Runs with MACE-MPA-0 in MACE 0.3.16 determine at which pressure the lattice parameter b of InSbTe3 (Immm) equals 6.11 Å, within 0.01 Å. The search is limited to the settings 0, 2, 4 and 6 GPa.

The search begins at 0 GPa, with a result of 6.30 Å. Because pressure usually shortens the lattice parameters, a result that is too high points to 4 GPa as the next setting. That run gives 6.13 Å.

The direction is right, the step too small. A run further on, at 6 GPa, yields 6.07 Å. Between 4 GPa and 6 GPa there is no further setting, and the target of 6.11 Å sits between their results. Neither is within the tolerance. The search reports 4 GPa as the closest, at 6.13 Å, and estimates by a straight line that the target lies near 4.7 GPa.

The runs described above appear below in the order in which they were carried out.

| pressure (GPa) | b (Å) |
|---|---|
| 0 | 6.30 |
| 4 | 6.13 |
| 6 | 6.07 |